**Selecting from crystals that contain tin by band gap**

Among 16 crystals that contain tin, which reaches a band gap of 1.27 eV to within 0.10 eV? Calculations with VASP at the SCAN level, one crystal at a time, decide it. All crystal structures had been relaxed with PBEsol before these calculations.

The mean atomic mass is already known for all candidates:

| candidate | mean atomic mass (u) |
|---|---|
| CuSn4As3 (P-6m2) | 95.39 |
| KLaSn2O6 (P4/mmm) | 51.14 |
| NbSn2Te6 (C2/m) | 121.77 |
| CaTi2SnO6 (Fm-3m) | 35.05 |
| VSn2SbO6 (Pmm2) | 50.61 |
| Mg2SiSnN4 (I-4) | 31.43 |
| Zr10Sn7 (P-31m) | 102.54 |
| BaFe2SnO6 (R3) | 46.37 |
| Ba2SrSn3O9 (P4/mmm) | 57.49 |
| Ni2HgSn (P-6m2) | 109.17 |
| Si2GeSnO8 (P1) | 31.29 |
| SrLa2SnO6 (P2_1/c) | 58.01 |
| Ti2SnPbO6 (Fm-3m) | 51.76 |
| Sn2C (P3m1) | 83.14 |
| Cs2SnI6 (Fm-3m) | 127.33 |
| SnS2 (I4/m) | 60.94 |

Earlier results for crystals that contain tin show that those with a higher mean atomic mass mostly have a smaller band gap, which guides the choice. First up is NbSn2Te6: 0.00 eV. Since the value is too low, we pick Sn2C with its lower mean atomic mass (83.14 u) and obtain 0.00 eV. Below the target, hence VSn2SbO6 next, whose mean atomic mass of 50.61 u is lower. Result: 0.00 eV. Too low. Next is Mg2SiSnN4, with the lower mean atomic mass of 31.43 u, giving 2.55 eV. By a straight line through the last two results, the target lies at a mean atomic mass of about 41.06 u. The closest remaining crystal, BaFe2SnO6 (46.37 u), gives 1.34 eV. The result is within tolerance, so this is the crystal sought, and the search ends after five runs.